Goal: among 14 crystals of space group Cmmm, find one with a maximum zone-centre phonon frequency without LO shift of 535.09 cm⁻¹ within 30.00 cm⁻¹. Each candidate is calculated in turn with CHGNet 0.3.0 using the chgnet package. Each candidate's mean nearest-neighbour distance, known from earlier calculations, is shown in the table.

\begin{tabular}{lr}
\hline
candidate & mean nearest-neighbour distance (Å) \\
\hline
TaSO & 2.186 \\
TiNbV2O8 & 1.988 \\
SrCd2O3 & 2.249 \\
HfWO4 & 2.078 \\
MnCuF4 & 2.045 \\
HfTi2VO8 & 1.969 \\
TaW2O8 & 1.965 \\
NbW & 2.805 \\
HfTi2TaO8 & 2.008 \\
TaSbO4 & 2.050 \\
ZrSiO4 & 1.858 \\
WMo & 2.749 \\
HfTi2NbO8 & 2.013 \\
SiGeO4 & 1.823 \\
\hline
\end{tabular}

For crystals of space group Cmmm, a larger mean nearest-neighbour distance has mostly gone with a lower maximum zone-centre phonon frequency without LO shift in earlier results. The choice is guided by that. First up: SiGeO4, with a maximum zone-centre phonon frequency without LO shift of 816.26 cm⁻¹. Above target, so the search moves to a larger mean nearest-neighbour distance: TaSO at 2.186 Å gives 544.17 cm⁻¹. This is the crystal that was looked for. It meets 535.09 cm⁻¹, and the search needed two runs.